Adjustment of biaxial strain in the (0001) plane to reach a chosen strain normal to the plane for In2Ni3PBr (R3m)

At which biaxial strain in the (0001) plane the strain normal to the plane of In2Ni3PBr (R3m) reaches -0.7 %, within 0.2 %, is determined below by a series of PBEsol calculations in GPAW 26.7.0. The available runs are restricted to the settings -2, -1, +1 and +2 %.

A first calculation at +2 % gives -1.4 %. It is known that a crystal that is stretched in a plane usually gets thinner across it. With the present value too low, the appropriate next setting is +1 %, and it gives -0.7 %. This meets the target within the tolerance, and the search is concluded.